## Selection of a crystal from crystals that contain germanium by its minimum direct gap

This search covers 11 crystals that contain germanium. It looks for a minimum direct gap of 4.0 eV, within 0.1 eV. Each run is an SCAN calculation in VASP for a single candidate. The crystal structures had been relaxed with PBEsol before these calculations.

The table lists the known mean atomic mass of each candidate.

```
candidate  structure  mean atomic mass (u)
MgZnGe2O4       P3m1                    37
Hf2GeSnO8       Cmmm                    56
SiGeSn2O6         R3                    43
RuGe           P2_13                    87
BaGe3SnO9      P-6c2                    44
TiGeO4          Cmmm                    31
SiGeSnS6          P2                    46
GePbTeSe         R3m                   122
Si4Ge            R3m                    37
Si2GeSnO8      P-4m2                    31
Y2Ge2Te5       P-3m1                   107
```

The choice of candidates relies on earlier results for crystals that contain germanium. There, the minimum direct gap mostly falls as the mean atomic mass rises. Those with a higher mean atomic mass mostly have a smaller minimum direct gap.

1. The first calculation is for SiGeSnS6. The result is 1.4 eV.
2. The result falls short. The search moves to a lower mean atomic mass. The candidate is Si2GeSnO8, at 31 u. The result is 4.0 eV.

This is the crystal looked for. The search concludes.